The aim is the biaxial strain in the (100) plane at which AlGaO3 (Cm) has a mean nearest-neighbour distance of 1.8370 Å, to within 0.0006 Å. Calculations use MACE-MPA-0 in MACE 0.3.16. The choice is limited to -2.4, -1.6, -0.8 and 0 %, since calculations are possible at these settings and at no others.

Starting at 0 %, the result is 1.8412 Å. It is known that stretching a crystal usually moves its atoms apart. Because the current value is too high, the next run used −0.8 % and obtained 1.8373 Å. At −0.8 %, the value of 1.8373 Å meets the target of 1.8370 Å, after two runs in all.